The question was which of 12 single layers has an electron affinity of 5.609 eV, within 0.070 eV. The electron affinity had to be calculated with PBE in VASP for one candidate at a time.

From earlier calculations, the band gap of every candidate is already known. The values are as follows.

```json
[
  {"candidate": "PtSn2S6", "band gap (eV)": 1.5},
  {"candidate": "BiSb5Se9", "band gap (eV)": 0.5},
  {"candidate": "ZnPb2O3", "band gap (eV)": 1.9},
  {"candidate": "LiScCl4", "band gap (eV)": 3.1},
  {"candidate": "ZnCdI4", "band gap (eV)": 2.2},
  {"candidate": "Mg2ZnCl6", "band gap (eV)": 4.7},
  {"candidate": "HfSn2SeS5", "band gap (eV)": 0.6},
  {"candidate": "Hg2Br3Cl", "band gap (eV)": 3.0},
  {"candidate": "TiS3", "band gap (eV)": 0.3},
  {"candidate": "PbBr2", "band gap (eV)": 2.7},
  {"candidate": "NbIrS4", "band gap (eV)": 0.2},
  {"candidate": "MnBiSbSe4", "band gap (eV)": 0.4}
]
```

In earlier results for single layers, the band gaps and electron affinities mostly move in opposite directions, a larger band gap going with a smaller electron affinity. I used this when choosing among the candidates. For PbBr2, the first candidate, the result was 4.274 eV. To bring the value up, the next crystal needed a smaller band gap. I took HfSn2SeS5, with 0.6 eV, and the result was 5.582 eV. This crystal is therefore the one sought, found after two runs.